At which pressure does KTaO3 (cubic perovskite) have a density of 7.01 g/cm³? Tolerance 0.01 g/cm³. Runs use PBEsol in VASP 6.6.1. We can compute at 0, 2, 4 and 6 GPa and at no other settings.

Started at 6 GPa. Result: 7.20 g/cm³. Value too high at this point. Pressure raises the density, so we try 2 GPa next. The run gives 7.07 g/cm³. A line through the last two points hits the target near 0.2 GPa. Closest option is 0 GPa. Got 7.01 g/cm³. The result is within the tolerance. The search is finished after three runs.